Target: a density of 7.0 g/cm³ for ZnSbAsO (P4/nmm), within 0.1 g/cm³. The setting varied is pressure, and each run is carried out with LDA in SIESTA 5.4.2. The permitted settings are fixed at 0, 3, 6 and 12 GPa, and no other values can be requested.

We start at 3 GPa, which gives 7.2 g/cm³. Because pressure raises the density and the current value is too high, the workflow selects 0 GPa as the next setting. It returns 7.0 g/cm³. This lies within the tolerance, so the search ends.